Which of 11 crystals of space group I4/mmm has a formation energy of -0.7928 eV/atom, within 0.0600 eV/atom? Candidates are run in turn with PET-OMat-S in UPET 0.3.1. Starting point: mean nearest-neighbour distance per candidate, from earlier calculations.

| candidate | mean nearest-neighbour distance (Å) |
|---|---|
| HfTi5Cr2N8 | 2.07 |
| TlPd3 | 2.85 |
| LiCu2 | 2.51 |
| Al4Ag | 2.84 |
| Pb3TeSe2 | 3.10 |
| Hf2Cr3N5 | 2.06 |
| ThPd2Ge2 | 2.67 |
| BaMn2P2 | 2.49 |
| Ti5C2N3 | 2.13 |
| CoNi2Cu2 | 2.47 |
| Ta2Nb2C3 | 2.18 |

Earlier results for crystals of space group I4/mmm show that those with a larger mean nearest-neighbour distance mostly have a higher formation energy. This guides the choice of candidates.

The first candidate is Ti5C2N3. Its formation energy comes out as -1.4491 eV/atom. This is too low, so a crystal with a larger mean nearest-neighbour distance is next: BaMn2P2, with 2.49 Å. It gives -0.7973 eV/atom. That matches the target of -0.7928 eV/atom, so this crystal is the one sought. The search is complete after two runs.